**Search over biaxial strain in the (001) plane for the target in-plane stress of Cu4Pd (P4_2/m)**

This search looks for the biaxial strain in the (001) plane at which the in-plane stress of Cu4Pd (P4_2/m) comes to 2.1 GPa, within 0.3 GPa, using PET-MAD-S 1.6 in UPET. The search is limited to the settings -2.4, -1.2, +1.2 and +2.4 %.

We start at -1.2 % and obtain -1.6 GPa. The current result is too low, and more stretching needs more tensile stress. The next run therefore uses +2.4 % and yields 2.1 GPa. The result matches the target of 2.1 GPa within the tolerance, and the search stops after two runs.